### The formation energy of crystals that contain vanadium and the search for a target value

Among 12 crystals that contain vanadium, one with a formation energy of -0.51 eV/atom, within 0.04 eV/atom, is sought. Candidates are calculated one at a time with AM05 in Quantum ESPRESSO. The table lists the mean nearest-neighbour distance for each candidate, taken from earlier calculations.

```
candidate     structure  mean nearest-neighbour distance (Å)
VOsSb      half-Heusler                               2.6016
Sr2VReS6          Fm-3m                               2.5121
VC            rock salt                               2.0562
VRuSb      half-Heusler                               2.5834
TaV2        cubic Laves                               2.6348
NbVC2              R-3m                               2.1228
ZrVC2             P-6m2                               2.1200
VFeP       half-Heusler                               2.2825
VFeSb      half-Heusler                               2.4734
Sr2VReO6          Fm-3m                               2.0892
VFeBi      half-Heusler                               2.5320
NbVMo2           P4/mmm                               2.7014
```

Earlier results for crystals that contain vanadium link mean nearest-neighbour distance and formation energy: where the mean nearest-neighbour distance is larger, the formation energy is mostly higher. This rule guides the search.

Calculated first, ZrVC2 gives a formation energy of -0.29 eV/atom. That is too high, so a crystal with a smaller mean nearest-neighbour distance comes next: VC, with 2.0562 Å. It gives -0.53 eV/atom. This crystal meets the target within the tolerance, which ends the search.